Which of 8 films that contain phosphorus has an electron affinity of 5.062 eV, within 0.100 eV? The electron affinity is calculated with AM05 in SIESTA 5.4.2 for one candidate at a time. The crystal structures had been relaxed beforehand with r2SCAN.

For each candidate the band gap is already known from earlier work of this kind and appears in the table that follows.

```
candidate         crystal structure    film  band gap (eV)
AlGa4P5(11-20)                  R3m   3.8 Å           1.99
Al4GaAsP4(11-20)                R3m   7.8 Å           1.28
ZnSiAsP(010)                     Cc   7.7 Å           0.78
OsP2(010)                      Pnnm  14.7 Å           0.54
Ca2PI(11-20)                   R-3m  17.2 Å           1.48
BaZn2P2(100)                 I4/mmm   4.0 Å           1.23
BP(110)                 zinc blende   6.4 Å           0.53
Al2InPN2(11-20)                P3m1   3.5 Å           2.12
```

For films that contain phosphorus, previous results indicate that the electron affinity is mostly smaller where the band gap is larger. The search uses this to select candidates. First, Al2InPN2(11-20) is calculated. Its electron affinity comes out as 3.478 eV. The result is too low. The next candidate therefore has a smaller band gap: Al4GaAsP4(11-20), at 1.28 eV, which gives 4.079 eV. The value falls short of the target, so the search moves to a smaller band gap, taking ZnSiAsP(010) (0.78 eV). Its result is 4.388 eV. To raise the value, a crystal with a smaller band gap is needed. BP(110), with 0.53 eV, gives 5.090 eV. It is thus the crystal that was looked for.